Which of 15 films with (110) faces has a surface energy of 0.8 J/m², to within 0.1 J/m²? The surface energy is calculated for one candidate at a time, with PBE in VASP. Earlier calculations have already provided the mean nearest-neighbour distance for all the candidates, which are listed here.

```
candidate       crystal structure    film  mean nearest-neighbour distance (Å)
AlFeCo2(110)               P4/mmm   6.1 Å                                 2.42
Al3In(110)                   Pmmm   7.2 Å                                 2.90
LaPtGe(110)                I4_1md   6.1 Å                                 2.64
TiNbRu2(110)              Heusler   6.6 Å                                 2.65
VPtSi(110)           half-Heusler   4.1 Å                                 2.41
RuOsAs4(110)                 P2/m   5.3 Å                                 2.43
TiCoCu2(110)                 Pmmm   6.5 Å                                 2.41
Sb4Te3Se3(110)               C2/m  14.0 Å                                 2.76
Al2CoRu(110)              Heusler   4.1 Å                                 2.52
BeFeNi2(110)               P4/mmm   3.6 Å                                 2.25
TlI(110)                rock salt  12.6 Å                                 3.45
CoNi3B2(110)                 Fmm2   7.3 Å                                 2.03
InCuSe2(110)                I-42d   6.2 Å                                 2.44
AlNiPdBi(110)              Pmn2_1  10.5 Å                                 2.54
ScCoTe(110)          half-Heusler   6.4 Å                                 2.52
```

Previous work on films with (110) faces shows that a larger mean nearest-neighbour distance mostly comes with a lower surface energy, which gives us a sensible order in which to try the candidates. The first candidate is Al3In(110), whose surface energy comes out at 0.5 J/m². The result is below the target, so we move to a crystal with a smaller mean nearest-neighbour distance. We choose Sb4Te3Se3(110) (2.76 Å), which gives 0.2 J/m². This result for Sb4Te3Se3(110) goes against the rule of thumb, moving away from the target. The mean nearest-neighbour distance is evidently not the only factor, so the search goes on. Since the value is too low, we try AlNiPdBi(110), whose mean nearest-neighbour distance is smaller at 2.54 Å. The result is 0.8 J/m². This is the crystal we were looking for, so the search stops here.